### Target minimum direct gap search across films with (010) faces

Goal: find which of 10 films with (010) faces has a minimum direct gap of 2.34 eV, within 0.07 eV. We calculate the minimum direct gap one candidate at a time with PBEsol in Quantum ESPRESSO.

The table lists the mean nearest-neighbour distance of every candidate, taken from earlier calculations.

| candidate | crystal structure | film | mean nearest-neighbour distance (Å) |
|---|---|---|---|
| Al2GaN3(010) | Imm2 | 4.7 Å | 1.835 |
| CsInTe3(010) | P2_1/c | 19.9 Å | 2.995 |
| YSc2N3(010) | Immm | 4.6 Å | 2.151 |
| MgZn2Se3(010) | Imm2 | 18.3 Å | 2.439 |
| Na3PN2O6(010) | Imm2 | 15.7 Å | 1.610 |
| Mg3ZnO4(010) | C2/m | 4.5 Å | 2.027 |
| PtI2(010) | P2_1/c | 12.8 Å | 2.577 |
| HfSnS4(010) | Pc | 6.3 Å | 2.447 |
| TaVO5(010) | P2_1/m | 7.4 Å | 1.773 |
| Sr2ZnWO6(010) | P2_1/c | 8.4 Å | 1.975 |

Among films with (010) faces, a larger mean nearest-neighbour distance mostly goes with a smaller minimum direct gap, according to earlier results. The search uses this to pick candidates.

1. Starting candidate HfSnS4(010). Result: 0.91 eV.
2. That is too low, so we move to a crystal with a smaller mean nearest-neighbour distance: Na3PN2O6(010), at 1.610 Å. It gives 2.33 eV.

That matches 2.34 eV, and the search ends with this crystal after two runs.